We want to find the strain along [001] under uniaxial stress at which the uniaxial stress of SnS2 (I4/m) reaches 1.17 GPa, within 0.10 GPa. We answer this with calculations using PBEsol in VASP 6.6.1. The runs are limited to -1.5, -0.75, +0.75 and +1.5 %.

We start at −1.5 %. The result is −1.24 GPa. It is known that more stretching needs more tensile stress. The current value is too low, so the next setting was +0.75 %. This run gave 0.59 GPa.

Fitting a straight line to the last two runs, we expect the target at about +1.46 %. We run at +1.5 %, as close as we can get. The result is 1.14 GPa. That is close enough to the target of 1.17 GPa. The search stops here.